**Which strain along [100] under uniaxial stress brings NbW2Mo2 (Fmmm) to the wanted volume per atom?**

We calculate the volume per atom of NbW2Mo2 (Fmmm) with PBE in VASP at several values of the strain along [100] under uniaxial stress, and stop when it reaches 16.49 Å³ within 0.01 Å³. We restrict the search to -1, 0, +1 and +2 %, since the setup allows runs at these settings only.

At 0 %, the first calculation yields 16.34 Å³.

The last run leaves the value too low. It is known that stretching a crystal usually gives it more volume. Accordingly, the next run takes +1 %, giving 16.41 Å³.

By a linear estimate, the target lies at about +2.1 %. The run at +2 %, the nearest available setting, gives 16.49 Å³.

This is within the tolerance, so the search ends.